For 12 crystals of three elements, the question is which one has a density of 3.88 g/cm³ within 0.20 g/cm³. Runs use SevenNet-0+D3(BJ) with SevenNet 0.13.0, one crystal at a time. Each candidate with its known mean atomic mass:

| candidate | mean atomic mass (u) |
|---|---|
| Al2PCl (Pmn2_1) | 30.1 |
| Hf3Se2S4 (P-3m1) | 91.3 |
| Ca3SnO (Pm-3m) | 51.0 |
| Mg2AsBr (R3m) | 50.9 |
| Bi2TeSe (P3m1) | 156.1 |
| Al2CdS4 (spinel) | 42.1 |
| WMoS4 (Pmma) | 68.0 |
| ZnSnP2 (Aem2) | 61.5 |
| GeSnO4 (I4_1/a) | 42.6 |
| CsGeI3 (cubic perovskite) | 117.2 |
| Ga3AlN4 (P3m1) | 36.5 |
| Na5Li3F8 (I4/mmm) | 18.0 |

In earlier results for crystals of three elements, those whose mean atomic mass is higher mostly have a higher density. The selection follows this rule, restricted to crystals of three elements.

The first candidate is Mg2AsBr, with a density of 3.02 g/cm³.

This is too low, so a crystal with a higher mean atomic mass is next: ZnSnP2, with 61.5 u. It gives 4.55 g/cm³.

A linear estimate through the last two points gives a mean atomic mass of about 56.9 u, so Ca3SnO, at 51.0 u, is next. It yields 3.88 g/cm³.

The value lies within the tolerance, so this crystal is the answer to the search.